Calculations with r2SCAN in the unnamed plane-wave code determine at which biaxial strain in the (001) plane the mean nearest-neighbour distance of NiB (Cmcm) comes to 1.9495 Å within 0.0010 Å. The available settings are limited to 0, +1, +2 and +3 %.

At 0 %, the first calculation yields 1.9334 Å. So far the result is too low. From physics, stretching a crystal usually moves its atoms apart. This points to +2 %, and the run gives 1.9498 Å. This lies within the tolerance of the target, and the search ends here.